At which biaxial strain in the (010) plane does the in-plane stress of Ge2SnO6 (C2) reach 1.37 GPa, within 0.10 GPa? This section answers the question with PBEsol calculations in Quantum ESPRESSO 7.5. The set of allowed settings is limited to -2, -1, +1 and +2 %.

The search begins with a run at +1 %, which gives 0.69 GPa.

We know that more stretching needs more tensile stress. With the current value too low, this points to +2 % as the next setting, which gives 1.35 GPa. With this result close enough to 1.37 GPa, the search ends after two runs.